A target density of states near the Fermi level among crystals of two elements

Calculations with optB88-vdW in Quantum ESPRESSO are made one candidate at a time, to find which of 9 crystals of two elements has a density of states near the Fermi level of 0.912 states/eV per atom, within 0.030 states/eV per atom. Structural relaxation was done beforehand, with r2SCAN.

Already on hand for all candidates is the mean atomic mass, given below.

```
candidate    structure  mean atomic mass (u)
Pt2Mo             Immm                   162
Ge7C             P-43m                    65
Ge7Sn            P-43m                    78
MoP2            Cmc2_1                    53
InSe            I4/mmm                    97
CdTe         rock salt                   120
PtW3             Pm-3n                   187
Al3Ru2          I4/mmm                    57
TaGe       zinc blende                   127
```

Earlier results for crystals of two elements show that those with a higher mean atomic mass mostly have a higher density of states near the Fermi level as well, which helps guide the choice.

First up is Ge7Sn, with a result of 0.051 states/eV per atom.

Below the target, then. Next in line is PtW3, chosen for its higher mean atomic mass of 187 u, and it gives 0.922 states/eV per atom.

Done: PtW3 gives 0.922 states/eV per atom, which meets the target after two runs.